Which of the crystals that contain bismuth has the minimum optical phonon frequency we want

The question was which of 10 crystals that contain bismuth comes to a minimum optical phonon frequency of 51.02 cm⁻¹, within 3.00 cm⁻¹. I calculated the minimum optical phonon frequency one candidate at a time with PET-OMat-S in UPET.

The table below lists the bulk modulus of each candidate, taken from earlier calculations.

```
candidate             bulk modulus (GPa)
LaScBi2O6 (R3)                      77.7
In3Bi2P (P3m1)                      33.8
Sc2AlBiO6 (R3)                     159.1
Sc2GaBi3 (P-6m2)                    44.8
Ga2BiAs (P3m1)                      43.0
VFeBi (half-Heusler)               144.1
VCrBi2 (P-3m1)                      71.6
AlFe6BiN2 (Fm-3m)                   89.4
Al5BiP4 (I-4)                       70.5
Ga2InBi2P (P3m1)                    37.6
```

In earlier results for crystals that contain bismuth, the ones with a higher bulk modulus mostly have a higher minimum optical phonon frequency too, so I picked candidates with that in mind. I started with VFeBi, whose minimum optical phonon frequency came out at 180.67 cm⁻¹. This was too high, which called for a lower bulk modulus. I chose In3Bi2P at 33.8 GPa, and the result was 17.94 cm⁻¹. A linear estimate from the last two results gives a bulk modulus of roughly 56.2 GPa, so I took Sc2GaBi3, the nearest of those left at 44.8 GPa, and got 52.76 cm⁻¹. This time the result was 52.76 cm⁻¹ for Sc2GaBi3, close enough to 51.02 cm⁻¹, and three runs had been enough.